# Finding the thickness of a film with (11-20) faces that sets the electron affinity of AlBN2 (P3m1)

At which thickness of a film with (11-20) faces does the electron affinity of AlBN2 (P3m1) reach 2.726 eV, within 0.040 eV? Calculations with PW91 in GPAW answer this. The structures used here were relaxed with PBEsol before these calculations were made. Only the values 4.3, 5.7, 7.1 and 8.6 Å can be sampled in the calculations.

The starting point is 8.6 Å. It gives 2.416 eV.

Run one used the outermost setting, and the value came out too low. The remaining settings are all on one side. The search moved to 5.7 Å. This run gave 2.752 eV. This result lies close enough to the target of 2.726 eV. The search stops after two runs.